One at a time, candidates from 13 crystals that contain oxygen are calculated with LDA in SIESTA 5.4.2 until one shows a minimum direct gap of 1.1 eV, within 0.2 eV.

For each candidate the formation energy is already known from earlier work of this kind and appears in the table that follows.

```
candidate   structure  formation energy (eV/atom)
Mg3SnO4            Cm                       -2.61
Ba3CaTa2O9      P-3m1                       -3.59
TiSiO4          F-43m                       -3.13
SiO2         I4_1/amd                       -3.06
MgZn2Cd3O6       P31m                       -1.67
HfSnO4          P-4m2                       -2.90
SiO2         P4_12_12                       -3.02
YAgO2            R-3m                       -2.58
LiBiO3            R-3                       -1.42
HfTi2O6        I4/mmm                       -3.53
InSb2BrO4      P4/mmm                       -1.63
CdCu2O4        I4_1/a                       -0.95
MgZnMo2O8          P2                       -2.56
```

The choice of candidates rests on earlier results for crystals that contain oxygen: in these, a higher formation energy usually comes with a smaller minimum direct gap.

SiO2 (I4_1/amd) is taken first, with a result of 7.1 eV.

This is too high, so a crystal with a higher formation energy comes next: CdCu2O4, with a formation energy of -0.95 eV/atom. It gives 0.3 eV.

By a linear estimate, a formation energy of about -1.20 eV/atom should meet the target. Among the remaining crystals, LiBiO3 lies nearest with -1.42 eV/atom. Its result is 1.0 eV.

The result agrees with 1.1 eV within the tolerance, which identifies this crystal as the one sought.